The question is which strain along [110] under uniaxial stress brings the volume per atom of ScHf4N5 (I4/m) to 11.53 Å³, within 0.01 Å³. It is answered with PBE in VASP. The data set covers -3, -2, -1 and 0 % and no other settings.

At 0 %, the first run gives 11.60 Å³. The value so far is too high. Since stretching a crystal usually gives it more volume, the next run uses −1 %. It gives 11.54 Å³. The result is within the tolerance, so no further run is needed.